**Tuning the density of NiRuSi2 (P2_1) by varying the strain along [010] under uniaxial stress**

To find the strain along [010] under uniaxial stress at which NiRuSi2 (P2_1) has a density of 7.483 g/cm³ (within 0.005 g/cm³), I ran r2SCAN calculations in VASP. Only -2, -1, 0, +1 and +2 % are available as settings for the runs.

A first calculation at 0 % returns 7.460 g/cm³.

So far the value is too low. The next setting follows from the fact that stretching a crystal usually lowers its density, which points to -2 %. Its result is 7.504 g/cm³.

A linear estimate from the last two points puts the target near -1.0 %. The closest setting that can be run is -1 %, and it gives 7.482 g/cm³.

This is close enough to 7.483 g/cm³, and the search ends after three runs.

Below is each run in turn, in the same order as in the text above.

| strain (%) | density (g/cm³) |
|---|---|
| 0 | 7.460 |
| -2 | 7.504 |
| -1 | 7.482 |